## Zn2Al3InO8 (R-3m): setting the band gap through the choice of pressure

To find the pressure at which Zn2Al3InO8 (R-3m) has a band gap of 2.893 eV (within 0.020 eV), I ran a series of PBE calculations in SIESTA 5.4.2. Calculations can only be run at the following settings: 0, 4, 8 and 12 GPa.

At 12 GPa, the calculation gives 2.999 eV.

An extreme setting was used first, and the value it produced is too high. The remaining options are all on one side, so the next run is at 4 GPa, with the result 2.787 eV.

A straight line through the last two runs reaches the target at about 8.0 GPa. The nearest available setting is 8 GPa, which gave 2.898 eV.

That is close enough to the target of 2.893 eV, and the search concludes after three runs.